**Which of the crystals that contain molybdenum has the wanted minimum direct gap**

I looked for a crystal among 9 crystals that contain molybdenum whose minimum direct gap is 4.106 eV, allowing 0.040 eV either way, using G0W0@PBEsol in VASP on one candidate at a time. The crystal structures were relaxed beforehand with rev-vdW-DF2, not with the method used here.

For each candidate the table gives the known mean atomic mass.

| candidate | structure | mean atomic mass (u) |
|---|---|---|
| MoO3 | P2_1/m | 36.0 |
| WMoTe4 | P-6m2 | 131.7 |
| W3MoSe8 | Pmm2 | 106.6 |
| Mo2Te3Se | P3m1 | 108.9 |
| MoTe2 | P6_3/mmc | 117.0 |
| Mo2TeSe3 | P3m1 | 92.7 |
| MoSeS | P6_3mc | 69.0 |
| WMo3Te4S4 | Pm | 92.5 |
| W2Mo2Te7S | Pm | 123.7 |

For crystals that contain molybdenum, earlier results suggest that the minimum direct gap is mostly smaller when the mean atomic mass is higher. I pick the next candidate with this in mind.

1. Starting with W3MoSe8, I obtain a minimum direct gap of 1.460 eV.
2. The value falls short, so the next candidate is MoO3, with the lower mean atomic mass of 36.0 u. I get 4.079 eV.

The result is close enough to 4.106 eV, which makes this the crystal I was after.